Here we look for a crystal with a density of states near the Fermi level of 0.16 states/eV per atom, within 0.02 states/eV per atom, among 11 crystals of space group R3m that contain arsenic. One candidate at a time is calculated with r2SCAN using VASP. For the geometry, the structures were taken as relaxed earlier with PBE.

To guide the choice, the table below gives the known mean atomic mass for every candidate.

| candidate | mean atomic mass (u) |
|---|---|
| NiAgAsBr | 80.3 |
| Al3Sb2As3P2 | 61.1 |
| CdPtAs2 | 114.3 |
| AlGaAsN | 46.4 |
| HgPtAs2 | 136.4 |
| Hg2AsF | 123.8 |
| Ga2In2As3N | 76.0 |
| GaInAsN | 68.4 |
| Ga4AsP2N | 53.7 |
| AlBSbAs | 58.6 |
| In2AsN | 79.6 |

Here a trend helps: among crystals of space group R3m that contain arsenic, a higher mean atomic mass mostly goes with a higher density of states near the Fermi level, according to earlier results. This guides which candidate to try next.

To start, we calculate AlGaAsN and obtain 0.12 states/eV per atom. This is too low, so a crystal with a higher mean atomic mass is taken next: AlBSbAs, with 58.6 u. It gives 0.16 states/eV per atom. This crystal matches the target, which ends the search after two runs.